### Data for crystals that contain aluminium: locating a given formation energy

Which of 11 crystals that contain aluminium has a formation energy of 0.258 eV/atom, within 0.050 eV/atom? To answer this, the formation energy is calculated for one candidate at a time with r2SCAN in the unnamed code.

The table below gives the mean nearest-neighbour distance of each candidate, taken from earlier calculations.

| candidate | structure | mean nearest-neighbour distance (Å) |
|---|---|---|
| TiAl | C2/m | 2.7441 |
| AlGaIn2O6 | P-6m2 | 1.9595 |
| AlIn5Sb3As3 | P3m1 | 2.6696 |
| AlRhRuW | P4mm | 2.5991 |
| LaAl3 | P6_3/mmc | 2.8861 |
| Al5AgWMo | P4/mmm | 2.7247 |
| Al2GaN3 | Cmc2_1 | 1.8954 |
| AlBP2 | P-4m2 | 2.1217 |
| Al2CuAsSe2 | I-4m2 | 2.4238 |
| AlGaIn2S6 | Cm | 2.3871 |
| Al2W5Mo | P-4m2 | 2.5538 |

In earlier results for crystals that contain aluminium, a higher formation energy was mostly found where the mean nearest-neighbour distance was larger. This relation, limited to crystals that contain aluminium, is used to select candidates. First, AlGaIn2S6 is calculated, giving a formation energy of −0.863 eV/atom. The value is too low. A crystal with a larger mean nearest-neighbour distance is taken next, LaAl3 (2.8861 Å), and gives 0.228 eV/atom. The crystal sought has therefore been found, after two runs.